You vary the strain along [110] under uniaxial stress for YSc2InN4 (I4/mmm) until its band gap comes to 0.69 eV within 0.01 eV. The calculations run in FLEUR with PBE. For this task, you pick your runs from -4.5, -3, -1.5 and 0 % and from nothing else.

You start at -4.5 % and obtain 0.49 eV. Since the first run sits at an end of the available range and falls short of the target, the search continues on the one side that is left. The next run uses -1.5 % and gives 0.65 eV. The value moved toward the target but did not reach it. You continue to 0 % and get 0.71 eV. None of the available settings works. The results for -1.5 % and 0 % enclose the target of 0.69 eV, and both lie outside the tolerance. Of the two, 0 % comes closest with 0.71 eV. A linear estimate places the target at about -0.5 %.